Minimum direct gap of crystals that contain tin and selection of a candidate

Among 14 crystals that contain tin, a crystal with a minimum direct gap of 1.180 eV ± 0.090 eV is sought. Candidates are calculated one after another using FLEUR MaX-R8.1 at the PBEsol level. All structures were relaxed beforehand with LDA, and these geometries were kept for the present calculations.

The mean atomic mass is known for all candidates, as shown in the table.

| candidate | mean atomic mass (u) |
|---|---|
| Ba2TiSnO6 (P4/mmm) | 53.7 |
| CdSnO3 (R-3) | 55.8 |
| SnSiO3 (Amm2) | 39.0 |
| Sr2ZrSnO6 (P4/mmm) | 48.1 |
| Si3Ge4Sn (P-43m) | 61.7 |
| ZrGe2SnO6 (P4/mmm) | 45.1 |
| Ge5SnN8 (R-3m) | 42.4 |
| SnC (zinc blende) | 65.4 |
| GeSnTe2 (Cm) | 111.6 |
| SnClF (P6_3/mmc) | 57.7 |
| SnO2 (P4_2/mnm) | 50.2 |
| SnSiO4 (Cmmm) | 35.1 |
| KLaSn2O6 (P4/mmm) | 51.1 |
| Mg2ZrSnO6 (P4/mmm) | 35.5 |

The choice of candidates is guided by earlier results for crystals that contain tin, in which a higher mean atomic mass mostly goes with a smaller minimum direct gap.

The search begins with Sr2ZrSnO6, giving 4.008 eV. To bring the value down, the search moved to a higher mean atomic mass: GeSnTe2, with 111.6 u, gave 0.252 eV. To bring the value up, the next pick had a lower mean atomic mass. It was SnC, whose mean atomic mass was 65.4 u, and the result was 0.888 eV. Being below the target, the result points to a lower mean atomic mass. For Si3Ge4Sn (mean atomic mass 61.7 u), the calculation gave 0.252 eV. The result for Si3Ge4Sn moved away from the target, contrary to the rule of thumb, so the mean atomic mass is evidently not the only factor. The search continues. As the last result is too low, SnO2, with a lower mean atomic mass (50.2 u), was calculated next and gave 1.136 eV. The search concludes with SnO2, for which 1.136 eV is obtained, within tolerance of the target.